A search among crystals that contain magnesium for a chosen Young's modulus

Among 10 crystals that contain magnesium, one was sought whose Young's modulus came to 209 GPa, to within 7 GPa. The candidates were calculated one by one with PBE, using the unnamed code.

Previous calculations supplied the formation energy of all candidates, which are set out in the following table.

```json
[
  {"candidate": "MgZn2HgTe4 (P-4m2)", "formation energy (eV/atom)": -0.4783},
  {"candidate": "MgHgTeSe (R3m)", "formation energy (eV/atom)": -0.6270},
  {"candidate": "MgZn4S5 (R3m)", "formation energy (eV/atom)": -0.9354},
  {"candidate": "MgZnO2 (Pmn2_1)", "formation energy (eV/atom)": -2.0247},
  {"candidate": "LaMgBiSb (P4/nmm)", "formation energy (eV/atom)": -0.7053},
  {"candidate": "Ca2Mg4AsN3 (Cm)", "formation energy (eV/atom)": -0.6829},
  {"candidate": "Mg2SnO4 (spinel)", "formation energy (eV/atom)": -2.2240},
  {"candidate": "MgZnSi4O10 (Amm2)", "formation energy (eV/atom)": -2.3664},
  {"candidate": "Mg4Si3SnN8 (R3m)", "formation energy (eV/atom)": -0.6287},
  {"candidate": "Mg2SiGeO6 (R3)", "formation energy (eV/atom)": -2.3858}
]
```

The selection was guided by earlier results for crystals that contain magnesium, in which the Young's modulus was mostly lower where the formation energy was higher. The search began with Mg2SnO4, which gave 173 GPa. The result fell short of the target, and a candidate with a lower formation energy was chosen, Mg2SiGeO6 at -2.3858 eV/atom. This gave 259 GPa. A linear estimate from the last two results placed the target near a formation energy of -2.2917 eV/atom. The closest remaining candidate was MgZnSi4O10, with -2.3664 eV/atom, which gave 210 GPa. The crystal examined last was accordingly the one being looked for.